Minimum direct gap across crystals that contain lutetium: a screening study

Which of the 10 crystals that contain lutetium reaches a minimum direct gap of 2.55 eV, within 0.20 eV? To answer this, HSE06 calculations in VASP are run for one candidate at a time. Structures used here come from an earlier relaxation with PBEsol.

Each candidate's mean atomic mass, known beforehand, appears in the table below.

| candidate | mean atomic mass (u) |
|---|---|
| LuSc2AlO6 (P-6m2) | 39 |
| LuAl3N4 (P3m1) | 39 |
| LuNbO4 (I4_1/amd) | 55 |
| Lu2O3 (P-4m2) | 80 |
| Lu3InN4 (P4/mmm) | 87 |
| LiLu4InS8 (F-43m) | 77 |
| Lu2Zr2O7 (Fd-3m) | 59 |
| La2LuScO6 (P-6m2) | 59 |
| LuYSi2O7 (C2) | 39 |
| LuScGa2O6 (P-3m1) | 46 |

In earlier results for crystals that contain lutetium, the minimum direct gap is mostly smaller where the mean atomic mass is higher. This is used to choose the next candidate.

1. For LuNbO4, the first candidate, the minimum direct gap comes out as 5.59 eV.
2. The value lies above the target, so the search turns to a higher mean atomic mass and takes Lu3InN4, at 87 u. This gives 1.54 eV.
3. A straight line through the last two results puts the target at a mean atomic mass of about 79 u. Of those left, Lu2O3 comes nearest (80 u), and it gives 2.64 eV.

Its value matches the target of 2.55 eV within the tolerance, so the search ends here.